# Choosing share of Ba replaced by Sr to set the density of Ba3Nb2O8 (R-3m)

The aim is to find the share of Ba replaced by Sr at which Ba3Nb2O8 (R-3m) has a density of 5.486 g/cm³, to within 0.030 g/cm³. I use PBEsol in VASP. I can run calculations only at the following settings: 0, 33.3, 66.7 and 100 %.

My first run is at 33.3 %. It gives 5.204 g/cm³. This is too low. A single run does not tell me the direction, so I add a run at 100 % and get 4.767 g/cm³.

Wrong direction. I switch to 0 % on the other side and get 5.466 g/cm³. This result lies within the tolerance of the target, and I stop after three runs.